For Ta2ZnO6 (C2/m), the lattice parameter c depends on the pressure. We look for the setting that gives 6.44 Å, within 0.02 Å, using PBEsol in SIESTA. The choice is restricted. Runs are possible at 0, 5, 10, 15 and 20 GPa, and not at values in between.

A first calculation at 15 GPa gives 6.21 Å.

Here the result is too low. Since pressure usually shortens the lattice parameters, we can tell where to look rather than guess. The next run uses 5 GPa, and it yields 6.40 Å.

The last step went the right way but not far enough. The next run goes further, to 0 GPa, and gives 6.51 Å.

No setting gives a result within the tolerance. The target, 6.44 Å, lies between the results for the neighbours 0 GPa and 5 GPa. The closer of these is 5 GPa, at 6.40 Å. If we interpolate linearly, the target would be reached at about 3.2 GPa.

All runs mentioned above are shown in the table below. Their order follows the order of the work.

| pressure (GPa) | c (Å) |
|---|---|
| 15 | 6.21 |
| 5 | 6.40 |
| 0 | 6.51 |